# Crystals of space group R-3m with a prescribed effective electron mass

Task: find, among 8 crystals of space group R-3m, a crystal whose effective electron mass is 0.70 mₑ (tolerance 0.02 mₑ). Method: TPSS, program: VASP, one candidate per run. The structures used here are those relaxed with r2SCAN.

The following table lists the minimum direct gap of each candidate, known from earlier calculations.

| candidate | minimum direct gap (eV) |
|---|---|
| HfSnO4 | 3.010 |
| NaTaN2 | 1.051 |
| CdPbSe2 | 0.689 |
| ZrHfO4 | 3.755 |
| TaAgN2 | 1.223 |
| LiTaN2 | 1.948 |
| HfSiO4 | 1.840 |
| HfTiO4 | 1.955 |

In earlier results for crystals of space group R-3m, the minimum direct gap and the effective electron mass mostly rise together: a larger minimum direct gap, a larger effective electron mass. This trend guides the search among the candidates.

1. The search begins with HfTiO4, which gives 1.04 mₑ.
2. Too high, so a smaller minimum direct gap is chosen: CdPbSe2, at 0.689 eV. Result: 0.19 mₑ.
3. From the last two results, a straight line places the target near a minimum direct gap of 1.449 eV. Nearest among those left: TaAgN2 (1.223 eV). Result: 0.34 mₑ.
4. Too low, so a larger minimum direct gap is chosen: LiTaN2, at 1.948 eV. Result: 0.69 mₑ.

The tolerance is met, and the search ends with this crystal.